This memo describes a search among 8 crystals of space group I4/mmm that contain iodine for one with a minimum direct gap of 2.583 eV, within 0.100 eV. Candidates are calculated one by one with PBEsol in GPAW.

The table below lists the formation energy of each candidate, as known from earlier calculations.

```
candidate,formation energy (eV/atom)
Sr2TiI2N2,-1.4673
Cs2RbI3,-1.6945
Li3ICl2,-1.6617
Ag3IBr2,-0.3463
Mg4CI4,-0.4224
Ca3H2I4,-1.2155
CsAuI3,-0.9092
Ba2MgI2Cl4,-2.0896
```

The selection relies on a trend seen in earlier results for crystals of space group I4/mmm that contain iodine: those with a higher formation energy mostly have a smaller minimum direct gap. A first calculation, for Mg4CI4, gives 0.543 eV. The result lies below the target, so Ca3H2I4 is taken next because of its lower formation energy of -1.2155 eV/atom. It gives 2.561 eV. This crystal matches the target of 2.583 eV within the tolerance. The search ends after two runs.